We searched for the biaxial strain in the (110) plane that brings the volume per atom of AuPt (P4/mmm) to 15.998 Å³ within 0.006 Å³, calculating each setting with PBEsol in VASP. Calculations are available only at -1, -0.5, 0, +0.5 and +1 %, so the answer is limited to these settings.

We started at 0 %, which gives 15.943 Å³. It is known that stretching a crystal usually gives it more volume. As the value so far is too low, the search turned to +1 %, where the result was 16.002 Å³. This is within the tolerance, which ends the search after two runs. By interpolation between the runs, 15.998 Å³ itself corresponds to about +0.932 %.